Searching among crystals of four elements for a given effective hole mass

Which of 13 crystals of four elements has an effective hole mass of 0.12 mₑ, to within 0.02 mₑ? The effective hole mass is calculated with GLLB-SC in GPAW 26.7.0, one candidate at a time. The crystal structures had been relaxed beforehand with LDA.

From earlier calculations, the band gap of each candidate is already known, as listed below.

```
candidate    structure  band gap (eV)
Zn5CdHg2S8          Pm           2.18
Be3CdSe3S          R3m           4.25
Mg3Cd4HgTe8         Pm           1.78
Zn4SiGe3N8          P1           3.82
ZnPbTeSe          P3m1           0.98
CsPbBr2F        P4/mmm           3.02
MgPbTeSe          P3m1           1.84
NaTi2BiO6         P4mm           4.08
Sr3MgPtO6         R-3c           4.43
GaBSbP            P3m1           1.07
TlBiTeSe           R3m           0.48
AlGaIn2As4        Pmm2           1.06
Al3GaSbAs3          Cm           1.64
```

Earlier results for crystals of four elements show that those with a larger band gap mostly have a larger effective hole mass. We use this to guide the choice.

The first candidate is Al3GaSbAs3, whose effective hole mass comes out at 0.23 mₑ. Too high, so a smaller band gap is wanted. We take GaBSbP (1.07 eV), which yields 0.25 mₑ. Contrary to the rule of thumb, GaBSbP takes us further from the target. Clearly the band gap does not settle the matter alone, and we continue. To bring the value down, we move to ZnPbTeSe, whose band gap of 0.98 eV is smaller. Its result is 0.38 mₑ. The value for ZnPbTeSe lies further from the target than before. The band gap is evidently not all that counts, and we proceed. Since the value is too high, we choose TlBiTeSe, with a smaller band gap of 0.48 eV, and obtain 0.12 mₑ. This is the crystal we were looking for, so the search ends here.